## Screening crystals that contain tin for a chosen band gap

The task: find which of 8 crystals that contain tin reaches a band gap of 0.727 eV, within 0.100 eV, calculating one candidate at a time with HISS+SOC in the unnamed code. Relaxation of the structures was done separately, with HSE06.

The candidates and their known mean atomic mass are as follows:

```
candidate    structure  mean atomic mass (u)
Lu4GeSnTe2         I-4                   143
CdAg2SnTe3S         Cc                   108
CdAg2SnTe3S         P1                   108
CaSnO3             R-3                    41
CdSnO3             R3c                    56
Ag2SnSeS2       Cmc2_1                    80
Lu2SnTe          I-42d                   149
Ag2SnTe2Se      Cmc2_1                   111
```

In earlier results for crystals that contain tin, mean atomic mass and band gap mostly move in opposite directions, a higher mean atomic mass coming with lower values of band gap. The next candidate is chosen accordingly.

The first result, for CdAg2SnTe3S (P1), is 1.116 eV.

The value is too high, so Ag2SnTe2Se is tried next for its higher mean atomic mass of 111 u. It gives 0.729 eV.

That meets the target of 0.727 eV, and the search stops after two runs.